The target for Si3N4 (P6_3/m) is a distance to the site's neighbours of 1.737 Å, within 0.005 Å. The setting to find is the share of N replaced by C, and PBEsol calculations in VASP are used for it. Only a fixed set of settings can be run here: 0, 3.12, 6.25 and 12.5 %.

We start at 6.25 % and get 1.815 Å. That is too high. One run alone does not tell which way to go, so the next is at 12.5 %. It gives 1.835 Å. The result moved away from the target, so we go to the other side, at 3.12 %, and get 1.808 Å. That step went the right way but not far enough, so the next run is further on, at 0 %. It gives 1.734 Å. That is within the tolerance, so the search stops here. If exactly 1.737 Å is wanted, interpolation between runs points to about 0.13 %.